The task was to find which of 9 crystals that contain sulfur had a density of 4.610 g/cm³, within 0.090 g/cm³. The density was calculated with r2SCAN in GPAW 26.7.0 for one candidate at a time.

The mean atomic mass of each candidate was already known and is listed below.

```
candidate    structure  mean atomic mass (u)
ZnIn2Se2S2        Cmm2                  73.9
CdHgTeS           Pmm2                 118.2
PdS           P4_2/mmc                  69.2
CuCSN           P6_3mc                  30.4
MoSnS4            Cmmm                  57.1
CsCu3S2          P-3m1                  64.6
ZrS          rock salt                  61.6
GeSeS       I2_12_12_1                  61.2
SrBi2S6          P-31m                  77.5
```

The choice of the next candidate followed earlier results for crystals that contain sulfur, in which a higher mean atomic mass was mostly accompanied by a higher density.

The calculation for the first candidate, GeSeS, gave 3.885 g/cm³. Since the value was too low, the next candidate had a higher mean atomic mass. This was SrBi2S6, with a mean atomic mass of 77.5 u, and it gave 4.572 g/cm³. This was the crystal we had been looking for, and the search ended there.